Problem: which of 14 crystals that contain aluminium has a band gap of 2.30 eV, within 0.09 eV? The band gap is calculated for one candidate at a time with PBE in Quantum ESPRESSO.

The mean atomic mass of each candidate is already known and listed below.

```
candidate,mean atomic mass (u)
Sc5AlIn2N8 (P3m1),37
NbAl12 (Im-3),32
Al3InSb2As2 (Amm2),74
NaAlMo2O8 (P2),31
Sc2AlGaB2N6 (Cm),24
Al6WO12 (R-3),28
Al2BN3 (Immm),18
Nb3Al3N8 (R-3m),34
Al7CCl12 (R-3),31
TiAl (Pmmm),37
AlGa4SbN6 (P3m1),43
Al2InBP4 (Pm),38
Al2CoRh (Imm2),54
Al7Ni2Cu3Ru2 (P4mm),50
```

Since earlier results for crystals that contain aluminium show that a higher mean atomic mass mostly comes with a smaller band gap, the mean atomic mass serves as a guide.

For NbAl12, the first candidate, the result is 0.00 eV. Too low, then. Next is Al2BN3, whose mean atomic mass of 18 u is lower, and it yields 2.30 eV. Since this crystal meets the target, the search is complete after two runs.